Selecting one of the crystals of space group Cmmm by its formation energy

The question is which of 9 crystals of space group Cmmm reaches a formation energy of -1.7912 eV/atom to within 0.0600 eV/atom. Candidates are calculated one after another with PBE in VASP.

For each candidate the mean atomic mass is known in advance. The table gives these values.

```
candidate     mean atomic mass (u)
Nb2IrRuO8                    50.59
HfNb                        135.70
YNiGe3                       73.10
Zr3HfC4                      62.53
Lu5Fe2B2C5                   76.30
Ba2YCo4O8                    48.49
W2TeO9                       53.27
ZrHfTi4V2Si8                 49.23
TaAlO4                       45.32
```

Earlier results for crystals of space group Cmmm show that those with a higher mean atomic mass mostly have a higher formation energy. This guides the choice of candidates.

The calculation of Zr3HfC4, as first candidate, yields -0.9448 eV/atom. This is too high, so a crystal with a lower mean atomic mass is taken next: Ba2YCo4O8, with 48.49 u. It gives -1.7749 eV/atom. This crystal meets the target of -1.7912 eV/atom, which concludes the search after two runs.